**A search among crystals of two elements for a prescribed minimum direct gap**

Among 13 crystals of two elements, a crystal is sought whose minimum direct gap equals 7.226 eV to within 0.200 eV. Candidates are calculated one after the other with PBE0@PBE in GPAW. All values refer to crystal structures that had been relaxed with r2SCAN in an earlier step.

The following table gives the mean atomic mass of every candidate, which is known in advance.

| candidate | structure | mean atomic mass (u) |
|---|---|---|
| SrS | rock salt | 60 |
| GaAs | R-3m | 72 |
| ZrO2 | P4_2/mnm | 41 |
| Ta2O5 | C2/c | 63 |
| KCl | rock salt | 37 |
| HfO2 | fluorite | 70 |
| ZrO2 | fluorite | 41 |
| NaCl | rock salt | 29 |
| BaH2 | rutile | 46 |
| Os2Ge3 | P-4c2 | 120 |
| K2S | antifluorite | 37 |
| WO3 | P2_1/c | 58 |
| SiGe | Pmm2 | 50 |

Among crystals of two elements, a higher mean atomic mass has mostly gone with a smaller minimum direct gap in earlier results, and the search makes use of this. The search begins with GaAs, which gives 1.745 eV. As the value falls short of the target, the next candidate is chosen with a lower mean atomic mass. This is NaCl (29 u), which yields 7.299 eV. This crystal is therefore the one sought, and the search ends.